SevenNet-0+D3(BJ) calculations in SevenNet 0.13.0 are used to find, among 11 crystals that contain zinc, one with a formation energy of −0.24 eV/atom. A result within 0.06 eV/atom counts as a match. Candidates are calculated one by one.

For all candidates, the mean atomic mass is known in advance. It is listed here.

| candidate | structure | mean atomic mass (u) |
|---|---|---|
| ZnCd2S3 | Imm2 | 64.40 |
| Mg4ZnHgO6 | P-3m1 | 38.27 |
| ZnAlGaSiAs4 | I-4 | 61.23 |
| SrZnSbF | P4/nmm | 73.44 |
| MgZn2S3 | C222 | 41.87 |
| Mg2ZnCd2HgO6 | Cm | 52.95 |
| ZnSnN2 | R3m | 53.03 |
| MgZn5O6 | C2 | 37.27 |
| ZnHg2Te2Se | I-4m2 | 133.46 |
| MgZnSn2O6 | Pm | 42.31 |
| MgZn3O4 | Cm | 35.56 |

Earlier results for crystals that contain zinc show that a higher mean atomic mass mostly goes with a higher formation energy. This guides the choice of candidates. The search starts with Mg4ZnHgO6. The result is −2.17 eV/atom. The result is below the target. The next candidate should have a higher mean atomic mass. ZnHg2Te2Se, at 133.46 u, gives −0.22 eV/atom. That is close enough to −0.24 eV/atom. This crystal is the one looked for.